For GeSb2Te4 (single layer), runs with PBEsol in VASP 6.6.1 search for the biaxial strain in its plane that brings the film height to 11.01 Å, within 0.01 Å. At settings other than -0.75, 0, +0.75 and +1.5 %, no runs can be done.

A first calculation at +1.5 % returns 10.79 Å. A first run at the outermost setting fell short, giving a value that was too low. Settings on the opposite side are all that remain. At +0.75 %, the result is 10.86 Å. Following a straight line through the last two runs leads to about -0.86 %. At -0.75 %, nearest to that, the result is 11.01 Å. This falls within the tolerance, so the search for 11.01 Å ends with three runs.